### Finding a wanted formation energy among crystals of space group Cmmm

The question is which of 9 crystals of space group Cmmm has a formation energy of −1.576 eV/atom, within 0.070 eV/atom. I calculated the formation energy for one candidate at a time, with PBE+D3(BJ) in the unnamed code.

Each candidate's mean atomic mass is already available. I list them below.

| candidate | mean atomic mass (u) |
|---|---|
| ScAuF4 | 53 |
| LiBiBr2Cl2 | 74 |
| Ga2CdSb2 | 99 |
| Ga2CdAs2 | 80 |
| Ga2CdBi2 | 134 |
| Ga2CdPb2 | 133 |
| AuBiF4 | 80 |
| InAuF4 | 65 |
| AuBiBr4 | 121 |

I went by a trend seen in earlier results for crystals of space group Cmmm. Those with a higher mean atomic mass mostly have a higher formation energy. I started with Ga2CdPb2, which gives 0.178 eV/atom. That is too high. So the next candidate has a lower mean atomic mass: Ga2CdAs2, at 80 u. It gives 0.098 eV/atom. The result is above the target. I moved to a crystal with a lower mean atomic mass, ScAuF4 with 53 u. It comes out at −2.562 eV/atom. Joining the last two results with a straight line, the target falls at a mean atomic mass of about 63 u. Of the remaining crystals, InAuF4 is closest, at 65 u. It gives −1.617 eV/atom. That matches the target of −1.576 eV/atom. The search ends with this crystal, after four runs.